MgGeO3 (Cmcm): strain along [010] under uniaxial stress required for a target band gap

Calculations with optB88-vdW in VASP 6.6.1 serve to find the strain along [010] under uniaxial stress at which the band gap of MgGeO3 (Cmcm) equals 2.474 eV within 0.006 eV. Calculations are available only at 0, +0.75, +1.5 and +2.25 %.

The first run, at +1.5 %, gives 2.397 eV. The value is too low, but one run cannot show the direction. A second run at +0.75 % gives 2.434 eV. A straight line through the last two runs reaches the target at about −0.06 %. The nearest available setting, 0 %, gives 2.470 eV. The search thus ends after three runs, the target of 2.474 eV being met within the tolerance.